Goal: among 11 crystals that contain nitrogen, find one with a shear modulus of 82 GPa, within 5 GPa. Shear modulus is calculated one candidate at a time with PET-MAD-S 1.6 in UPET.

For each candidate, formation energy is already known from earlier calculations:

```
candidate  structure  formation energy (eV/atom)
In4AsP2N       P-42m                     −0.2029
Ti3VAl2N2       P3m1                     −1.1964
AlGa4As4N        R3m                     −0.3641
TiNb5N6          R32                     −1.4457
YScAl2N4         R3m                     −1.6090
Si3As3N       P6_3/m                     −0.0609
YScIn2N4        Pmm2                     −1.0126
ZrHfN2        P4/mmm                     −1.9446
Nb6CN2          P312                     −0.9148
Hf3NbC2N2         Cm                     −1.4547
TaAl2WN4        P3m1                     −0.9536
```

For crystals that contain nitrogen, a higher formation energy has mostly gone with a lower shear modulus in earlier results. That trend steers the selection.

First candidate: AlGa4As4N. Shear modulus: 24 GPa. Result too low. Next candidate YScIn2N4, formation energy −1.0126 eV/atom, lower than before. Result 102 GPa. A straight line through the last two results puts the target at a formation energy of about −0.8463 eV/atom. Closest remaining: Nb6CN2 (−0.9148 eV/atom), giving 82 GPa. Match found after three runs: this is the crystal that was sought.